The search covers 16 lead-doped crystals and looks for a substitution energy of 1.58 eV, allowing 0.30 eV. Candidates are calculated singly with PBEsol, using VASP 6.6.1. As a starting point, the workflow draws on earlier calculations of the distance to the site's neighbours, listed here for every candidate.

```
candidate,crystal structure,defect,mean distance to neighbours (Å)
Al3In3AsP5,P3m1,"Pb-doped, cell of 48 atoms",2.69
PdPtGe,Amm2,"Pb-doped, cell of 27 atoms",2.71
MgAl3,Cmmm,"Pb-doped, cell of 32 atoms",3.03
InAg3,Cu3Au type,"Pb-doped, cell of 32 atoms",2.99
CdGeP2,I-42d,"Pb-doped, cell of 32 atoms",2.58
Li5NbO5,C2/m,"Pb-doped, cell of 33 atoms",2.44
Sc6FeSb2,P-62m,"Pb-doped, cell of 27 atoms",3.03
Sc2GeTe4,–,"Pb-doped, sheet, cell of 28 atoms",3.16
MgZnAl4O8,F-43m,"Pb-doped, cell of 28 atoms",2.25
CdAuSn2,P-3m1,"Pb-doped, cell of 36 atoms",3.13
Sb4Te3S3,P1,"Pb-doped, cell of 30 atoms",3.06
Li3AlGa2O6,C2/m,"Pb-doped, cell of 48 atoms",2.39
Al3S4,Fd-3m,"Pb-doped, cell of 28 atoms",2.77
ScInN2,P4/mmm,"Pb-doped, cell of 32 atoms",2.43
TlCl,rock salt,"Pb-doped, cell of 32 atoms",2.94
KNa2BN2,I4/mmm,"Pb-doped, cell of 30 atoms",2.66
```

In earlier results for lead-doped crystals, crystals whose distance to the site's neighbours is larger mostly have a substitution energy that is lower, which serves as a guide for the selection. Starting the search, Pb-doped ScInN2 is calculated first and gives 6.49 eV. With the last result too high, Pb-doped InAg3 is chosen next for its larger distance to the site's neighbours of 2.99 Å. Its calculation gives 0.72 eV. The linear estimate from the last two results is a distance to the site's neighbours of about 2.91 Å. Among those left, Pb-doped TlCl lies closest (2.94 Å) and gives 1.18 eV. This is too low, so the next candidate should have a smaller distance to the site's neighbours. The choice is Pb-doped Al3S4, whose distance to the site's neighbours is 2.77 Å, and it gives 1.68 eV. With this value the crystal meets the requirement, and no further candidates need to be calculated.